The task is to identify, among 13 crystals that contain niobium, a crystal whose Young's modulus equals 253.08 GPa within 10.00 GPa. Calculations are performed with PET-OMat-S in UPET for one candidate at a time.

The starting point is the formation energy of the candidates, taken from earlier calculations and given in the following table.

| candidate | structure | formation energy (eV/atom) |
|---|---|---|
| Zr2Hf2NbN5 | I4/mmm | -1.647 |
| Nb5Mn5Si6 | P31m | -0.422 |
| TiNbN2 | P-6m2 | -1.345 |
| TaNb4Ru5 | P2/m | -0.240 |
| Nb4ZnAl6Ag2Si3 | Pmm2 | -0.275 |
| TiNbAl10 | P312 | -0.205 |
| LuHfNbAl | Pmm2 | -0.031 |
| Hf3Ti2NbN6 | Amm2 | -1.613 |
| Ti4NbCrN6 | P-3m1 | -1.417 |
| NbVP2 | Imm2 | -0.867 |
| NbW6 | Fmmm | -0.021 |
| TiTaNbN3 | P-62c | -1.289 |
| NbAl3Ni2 | P4/mmm | -0.555 |

In earlier results for crystals that contain niobium, those with a higher formation energy have mostly shown a lower Young's modulus, and the selection of candidates relies on this.

1. The search starts with Hf3Ti2NbN6, whose Young's modulus is calculated to be 336.41 GPa.
2. This is too high, so the next candidate should have a higher formation energy. We choose TiTaNbN3, whose formation energy is -1.289 eV/atom, and obtain 393.56 GPa.
3. The calculation for TiTaNbN3 does not follow the rule of thumb and leaves the value further from the target. The formation energy is therefore not the sole factor, and the search continues. Since the result lies above the target, we turn to a crystal with a higher formation energy, namely Nb5Mn5Si6 at -0.422 eV/atom. It gives 211.31 GPa.
4. From the last two results on a straight line, the target lies at about -0.621 eV/atom in formation energy. The run on NbAl3Ni2 (-0.555 eV/atom) gives 208.41 GPa.
5. The result for NbAl3Ni2 moved away from the target, contrary to the rule of thumb, so the formation energy is evidently not the only factor. The search continues nonetheless. Because the last result is too low, we move to NbVP2, whose formation energy of -0.867 eV/atom is lower. The calculation yields 260.06 GPa.

That agrees with the target of 253.08 GPa closely enough, so this is the crystal in question, and the search stops.